This search concerns KTaSO2 (P4/mmm). We want the pressure at which its mean nearest-neighbour distance is 2.22 Å, within 0.01 Å. All runs use SevenNet-l3i5 in SevenNet. Pick the setting from this list: 0, 5, 10, 15 and 20 GPa. Other values cannot be run.

At 0 GPa, the first run gives 2.29 Å. The value so far is too high. Since pressure usually brings the atoms closer together, we move to 5 GPa. It gives 2.26 Å. A straight line through the last two points crosses the target near 11.7 GPa. The closest setting we can run is 10 GPa. It gives 2.24 Å. A straight line through the last two runs reaches the target at about 15.0 GPa. The nearest available setting is 15 GPa. It gives 2.22 Å. That meets the target of 2.22 Å. No more runs are needed.